At which biaxial strain in its plane does the band gap of Sb2TeSe2 (single layer) reach 0.686 eV, within 0.010 eV? We answer this with PBEsol calculations in FLEUR MaX-R8.1. Only the settings 0, +0.75, +1.5 and +2.25 % are available, so the search is limited to these values.

The first run, at +2.25 %, gives 0.465 eV. The value from the first run, made at the extreme setting, is too low. With only one direction left, we take +0.75 % next. The result is 0.608 eV.

From the last two runs, a linear estimate points to −0.07 %. Rounding to the nearest available setting, we run at 0 % and obtain 0.683 eV. The result matches the target within the tolerance, so we stop here.